### The biaxial strain in the (0001) plane required for a chosen density in WMoSe2S2 (P-6m2)

In this exercise, the biaxial strain in the (0001) plane is varied until the density of WMoSe2S2 (P-6m2) equals 7.590 g/cm³ within 0.030 g/cm³. The values are calculated with LDA using Quantum ESPRESSO. The search is restricted to the settings at which runs can be performed, namely -3, -1.5, 0, +1.5 and +3 %.

The first run, at 0 %, gives 7.658 g/cm³. We know from physics that stretching a crystal usually lowers its density. With the present value too high, the appropriate next setting is +3 %, and the calculation there gives 7.311 g/cm³. The target lies between the results at 0 % and +3 %. We therefore try +1.5 %, which lies between them, and obtain 7.484 g/cm³. No available setting meets the target of 7.590 g/cm³. It lies between the results for the neighbouring settings 0 % and +1.5 %, but both fall outside the tolerance. The nearest result is that for 0 %, namely 7.658 g/cm³, and linear interpolation places the target at about +0.6 %.